Finding the right band gap among crystals of space group Cm

To find which of 8 crystals of space group Cm reached a band gap of 2.3 eV, within 0.1 eV, candidates were calculated singly with PBEsol in Quantum ESPRESSO. The mean atomic mass was already known for every candidate, as the table below lists.

| candidate | mean atomic mass (u) |
|---|---|
| Sb4AsPS4 | 72.12 |
| YAl4Ga3N8 | 32.38 |
| In5BN6 | 55.75 |
| HfZnAl4N6 | 36.32 |
| Ge3Sn | 84.15 |
| In4SbP2N | 82.12 |
| Al6GaSbAs6 | 57.35 |
| Ga2BiN3 | 65.07 |

Previous calculations on crystals of space group Cm had shown a tendency for the band gap to be smaller when the mean atomic mass was higher. That tendency guided which candidate came next. The search began with Sb4AsPS4, which gave 0.0 eV. The value was too low, pointing to a lower mean atomic mass. The next candidate, YAl4Ga3N8 with 32.38 u, gave 2.3 eV. With that result, the search had found its crystal after two runs.